Searching crystals that contain vanadium for a target maximum zone-centre phonon frequency without LO shift

Among 14 crystals that contain vanadium, we looked for a maximum zone-centre phonon frequency without LO shift of 268.23 cm⁻¹, within 30.00 cm⁻¹. The maximum zone-centre phonon frequency without LO shift was computed with PET-OMat-S in UPET 0.3.1 for one candidate at a time. Below, the candidates are listed with their known mean atomic mass.

| candidate | structure | mean atomic mass (u) |
|---|---|---|
| VWO5 | I4mm | 44.97 |
| Sc7V | P-6m2 | 45.70 |
| Nb3V3GeSn | Pmm2 | 77.86 |
| HfTiNbVN4 | P2/m | 53.28 |
| ZrV2MoSi4 | Pmm2 | 50.17 |
| VGeSnC | P-4m2 | 63.57 |
| TaNbVSi6 | P2 | 54.81 |
| VCoNiSi3 | R3m | 42.14 |
| VCr5C4 | P-3m1 | 35.90 |
| KBaV2O6 | Fm-3m | 37.43 |
| Ta2VN3 | P-6 | 75.81 |
| Nb3V | Pmma | 82.42 |
| Ca2VBO6 | R3 | 23.79 |
| Li2VO3 | Cc | 18.80 |

Earlier results for crystals that contain vanadium show that those with a higher mean atomic mass mostly have a lower maximum zone-centre phonon frequency without LO shift. We used this to guide the choice.

The first calculation, for ZrV2MoSi4, gives 418.56 cm⁻¹. To lower the result, we chose VGeSnC, whose mean atomic mass is higher (63.57 u). This gives 601.83 cm⁻¹. For VGeSnC, the value went the wrong way. The mean atomic mass alone does not decide the result. To lower the result, we chose Nb3V, whose mean atomic mass is higher (82.42 u). This gives 233.67 cm⁻¹. A straight line through the last two results puts the target at a mean atomic mass of about 80.65 u. Of the remaining candidates, Nb3V3GeSn comes nearest (77.86 u). It gives 248.77 cm⁻¹. The result is within the tolerance, so the search ends with this crystal after four runs.